# Finding the biaxial strain in the (001) plane that gives V2ZnCdO7 (C2) a desired minimum direct gap

Calculations with PBE in VASP are used to determine the biaxial strain in the (001) plane at which V2ZnCdO7 (C2) reaches a minimum direct gap of 2.490 eV, allowing a deviation of 0.005 eV. The geometries were not relaxed anew here, but taken from an earlier relaxation with LDA. Calculations are available only at 0, +0.75, +1.5 and +2.25 %, so the answer can be given only in terms of these settings.

The search begins at 0 %, where the calculation yields 2.431 eV. With the first run at one end of the range producing a value that was too low, only settings lying on one side were left to examine. Of these, +0.75 % came next, and the result was 2.451 eV. Drawing a straight line through the two most recent runs places the target at roughly +2.21 %, so the next run is made at the nearest available setting, +2.25 %, and gives 2.527 eV. A straight line through the last two runs reaches the target at about +1.52 %. The nearest available setting is +1.5 %, which gives 2.490 eV. This lies within the tolerance of the target, and the search therefore ends here.